Problem: at which strain along [111] under uniaxial stress does the volume per atom of FeNi6Pt (Fm-3m) reach 10.990 Å³, within 0.010 Å³? We answer this with calculations using EAM in LAMMPS 22 Jul 2025. The allowed settings are -4.5, -3, -1.5 and 0 %, and no others.

The first run is at 0 %. It gives 11.069 Å³. We have a value that is too high. It is known that stretching a crystal usually gives it more volume. That points the search toward -3 %. With -3 % we obtain 10.918 Å³.

A straight line through the last two runs reaches the target at about -1.6 %. The nearest available setting is -1.5 %. It gives 10.989 Å³. The value matches the target within the tolerance. The search is complete after three runs.